This search determines which of 17 crystals that contain zinc reaches a shear modulus of 34.12 GPa within 2.00 GPa. The shear modulus is obtained with SevenNet-0 in SevenNet, for one candidate per run. Values of formation energy for all candidates are available from earlier calculations and are given in the table.

```
candidate   structure  formation energy (eV/atom)
Zn4SiSnO8         I-4                     -1.7234
Mg3ZnSe4         Cmmm                     -1.0097
Li2ZnGe          Cmcm                     -0.3025
Sc2ZnN2F2       F-43m                     -1.9513
Zn4CuRu        P6/mmm                     -0.0882
Zn5CuO6          P3m1                     -1.2914
Zn5Co3Ru2       P-6m2                      0.0491
Mg6ZnSn        P4/mmm                     -0.0711
Zn5HgSe2S4       P3m1                     -0.6499
Mn2ZnNi        P4/mmm                     -0.0513
TiZnCu2Se4      I-42m                     -0.5944
Zn2Al3InO8         Cm                     -2.2878
MgZn4Hg3S8         Pm                     -0.5965
ZnCdSn2O4      P4/mmm                     -0.8837
Zn2CuO3          P3m1                     -1.1101
ZnAl2O4        spinel                     -2.6581
La6ZnInC2      P4/mmm                     -0.2755
```

The choice is guided by earlier results for crystals that contain zinc: in these, the shear modulus is mostly lower where the formation energy is higher.

Candidate 1: Mg6ZnSn. Calculated shear modulus: 7.99 GPa.

Below target. Selecting a lower formation energy: Zn2CuO3, formation energy -1.1101 eV/atom, result 27.89 GPa.

A straight line through the last two results puts the target at a formation energy of about -1.4354 eV/atom. Of the remaining candidates, Zn5CuO6 (-1.2914 eV/atom) comes nearest. It gives 33.00 GPa.

The value lies within the tolerance around the target of 34.12 GPa, so this crystal is the one sought.